# Finding a wanted electron affinity among films with (100) faces

The task is to find, among 11 films with (100) faces, one with an electron affinity of 2.6 eV, to within 0.1 eV. Each candidate needs its own PBEsol calculation in SIESTA. The crystal structures were relaxed with r2SCAN before these calculations. Previous calculations supply the band gap of all candidates, listed below.

| candidate | crystal structure | film | band gap (eV) |
|---|---|---|---|
| Ca3H2I4(100) | I4/mmm | 8.9 Å | 3.5 |
| YOF(100) | P4/nmm | 9.5 Å | 4.2 |
| Al2Ga3Sb5(100) | Imm2 | 4.3 Å | 1.2 |
| NaNiO2(100) | C2/m | 5.0 Å | 0.2 |
| Al5As3P2(100) | I-4m2 | 7.9 Å | 1.1 |
| Sc2GeTe4(100) | I-4m2 | 8.7 Å | 0.5 |
| Cu2GeS3(100) | Imm2 | 3.7 Å | 1.1 |
| HfNbNO3(100) | P2_1 | 14.9 Å | 2.5 |
| BaZrS3(100) | Pnma | 10.6 Å | 0.9 |
| ZrSiGe2O8(100) | Cmmm | 9.3 Å | 1.0 |
| Sc3Al2N5(100) | C2/m | 8.8 Å | 0.9 |

The choice follows a trend from earlier results for films with (100) faces. Where the band gap is larger, the electron affinity is mostly smaller.

1. Cu2GeS3(100) comes first, with an electron affinity of 4.0 eV.
2. The value is too high. Next is HfNbNO3(100), whose band gap of 2.5 eV is larger, and the result is 4.3 eV.
3. The result for HfNbNO3(100) moves away from the target, against the rule of thumb, so the band gap is not all that counts. The search continues. Since the value exceeds the target, YOF(100) comes next, with a larger band gap of 4.2 eV. It gives 0.5 eV.
4. A straight line through the last two results puts the target at a band gap of about 3.3 eV. Of the candidates left, Ca3H2I4(100) comes nearest with 3.5 eV, and it gives 2.6 eV.

The value is close enough to 2.6 eV, so this crystal is the answer.